The problem is to find which of 12 crystals that contain calcium has a minimum direct gap of 3.245 eV, within 0.200 eV. The minimum direct gap is calculated with WC in GPAW, for one candidate at a time. Before these calculations, the structures were relaxed with a different method, r2SCAN.

The mean atomic mass of each candidate is already known and is listed below.

```
candidate,mean atomic mass (u)
SrCaTaGaO6 (I-4),47.4
CaZrNi2Sb2 (R3m),82.0
Ca3PbF8 (Pm-3m),40.0
CaCu2GeSe4 (I-42m),69.5
SrCaZrHfO6 (F-43m),49.3
BaCaZr2O6 (I-42m),45.6
CaBe2As2 (P-3m1),41.6
CaCu2GeTe4 (I-42m),93.8
SrCaZr2O6 (I-42m),40.6
Ca2TiSnO6 (Fm-3m),34.3
CaCl2 (rutile),37.0
Ca2SnPbO6 (Fm-3m),50.2
```

Since earlier results for crystals that contain calcium show that a higher mean atomic mass mostly accompanies a smaller minimum direct gap, we let the mean atomic mass guide the choice.

Starting with SrCaTaGaO6, we obtain 4.200 eV. Too high a value calls for a higher mean atomic mass. The next candidate is Ca2SnPbO6, at 50.2 u, and it yields 0.207 eV. This is too low, so a crystal with a lower mean atomic mass is taken next: SrCaZrHfO6, with a mean atomic mass of 49.3 u. It gives 3.444 eV. The result matches the target of 3.245 eV within the tolerance, so this is the crystal we were looking for.